## Finding a crystal of the right volume per atom among crystals that contain tin

The task is to find which of 12 crystals that contain tin has a volume per atom of 44.30 Å³, within 1.00 Å³. The volume per atom is calculated for one candidate at a time, with PBE in GPAW 26.7.0. For each candidate, the mean atomic mass is known in advance, as the following table shows.

| candidate | mean atomic mass (u) |
|---|---|
| Si3GeSnC3 (Pm) | 39.0 |
| Mn2CdSnO6 (R3) | 43.7 |
| Mg2ZnSnO4 (P4/mmm) | 37.1 |
| HfGeSn2O8 (Imm2) | 51.4 |
| ZrSn2Pb3O9 (Cmm2) | 72.9 |
| CsSnI2Cl (P4/mmm) | 108.2 |
| Cs4SnPb3I12 (Pm) | 139.7 |
| Mn5Sn3 (P6_3/mcm) | 78.9 |
| CuAuSn2 (P-6m2) | 124.5 |
| InAuPd3Sn (P3m1) | 125.0 |
| NaSnBr2F (P4/mmm) | 64.1 |
| Ba3ZrSn2O9 (Cmmm) | 59.0 |

Earlier results for crystals that contain tin show that those with a higher mean atomic mass mostly have a larger volume per atom, and we use this to guide the choice of the next candidate.

We start with NaSnBr2F and obtain a volume per atom of 31.89 Å³. That is too low, so the next candidate should have a higher mean atomic mass: CsSnI2Cl, with 108.2 u, which gives 44.88 Å³. The search is thus finished after two runs, since this crystal is the one we set out to find.